**Selecting one of the crystals that contain sodium by its minimum direct gap**

Which of 9 crystals that contain sodium has a minimum direct gap of 12.7 eV, within 0.4 eV? The minimum direct gap is calculated for one candidate at a time with GLLB-SC in GPAW. Before these calculations, the crystal structures had been relaxed with r2SCAN. The following table lists the candidates with their mean atomic mass, which is known beforehand.

```
candidate,mean atomic mass (u)
KNaTe (Pnma),63.2
NaAsF6 (R-3),26.5
Na3Bi (Fm-3m),69.5
Na3In2CoO6 (C2/m),37.8
Cs2NaBiI6 (Fm-3m),125.9
NaLiMg2F6 (Amm2),19.3
NaNbN2 (R-3m),36.0
NaReO4 (I4_1/a),45.5
NaF (rock salt),21.0
```

The choice of candidates is guided by a trend seen in earlier results for crystals that contain sodium: where the mean atomic mass is higher, the minimum direct gap is mostly smaller.

Candidate 1 is KNaTe, giving 4.5 eV. The result lies below the target, which points to a lower mean atomic mass. The next candidate is NaLiMg2F6, with 19.3 u, and it gives 12.9 eV. The result matches the target of 12.7 eV within the tolerance, and this crystal is the one sought. The search ends after two runs.